The search concerned 10 crystals that contain selenium. A density of 7.372 g/cm³, with a tolerance of 0.200 g/cm³, was to be found, and the candidates were calculated one at a time at the PBE+D3(BJ) level with GPAW. The mean atomic mass, already known for each candidate, is listed in the following table.

| candidate | structure | mean atomic mass (u) |
|---|---|---|
| BiSe2 | C2/m | 122.3 |
| Al3Ga5Se8 | P3m1 | 66.3 |
| W3Se2S4 | Cm | 93.1 |
| TaWSe2S2 | P-6m2 | 97.8 |
| RhSe2 | P6_3/mmc | 87.0 |
| Bi4TeSe3S2 | Cm | 126.5 |
| TiPtTe2Se2 | Pm | 109.3 |
| NaGaTeSe | P6_3mc | 74.8 |
| AlGa2In5Te3Se5 | Pm | 94.9 |
| Mo2Se3S | P2_1/m | 76.8 |

The selection is guided by earlier results for crystals that contain selenium, in which a higher mean atomic mass mostly went with a higher density.

1. W3Se2S4 was calculated first, yielding a density of 8.520 g/cm³.
2. The value exceeds the target. Accordingly, Mo2Se3S, whose mean atomic mass is lower at 76.8 u, was calculated next and yielded 6.673 g/cm³.
3. A linear estimate from the last two results indicated a mean atomic mass of about 83.0 u. The nearest remaining candidate, RhSe2 (87.0 u), yielded 7.389 g/cm³.

The target of 7.372 g/cm³ is thus met within the tolerance, and the search is concluded after three runs.